This search looks for the pressure at which the minimum direct gap of Y2ScInN4 (R3m) equals 1.37 eV, with a tolerance of 0.01 eV. The calculations are done with PBEsol in VASP 6.6.1. Only the settings 0, 4, 8 and 16 GPa can be computed.

At 0 GPa, the starting point, the result is 1.43 eV. A value too high at the extreme setting leaves settings on one side only. Of these, 4 GPa comes next. Its result is 1.40 eV. A straight line through the last two runs reaches the target at about 8.0 GPa. The nearest available setting is 8 GPa, which gives 1.37 eV. This meets the tolerance. The search is complete.

The table gives every run in order of execution.

| pressure (GPa) | minimum direct gap (eV) |
|---|---|
| 0 | 1.43 |
| 4 | 1.40 |
| 8 | 1.37 |